The aim is to find, among 8 crystals that contain sulfur, one whose band gap is 1.35 eV within 0.04 eV. Candidates are done one at a time, with PBEsol+D3 in SIESTA 5.4.2. The geometries come from an earlier relaxation with HSE06. Known beforehand is the mean atomic mass of every candidate:

```
candidate,structure,mean atomic mass (u)
In4CdP4S,R3m,72.76
In2S3,Cc,65.16
AlGa3Ag4S8,C2,57.76
ZnS,P6_3mc,48.72
Al3GaAg4S8,C2,52.41
AlAgS2,I-42d,49.74
AlGaAg2S4,I-4,55.09
AgGaS2,I-42d,60.43
```

Earlier results for crystals that contain sulfur show that a higher mean atomic mass mostly goes with a smaller band gap. This guides the choice among the candidates. AlAgS2 goes first and gives 2.10 eV. The result lies above the target. Next is AlGa3Ag4S8, with a higher mean atomic mass of 57.76 u. It gives 1.37 eV. This crystal meets the target of 1.35 eV. The search stops here.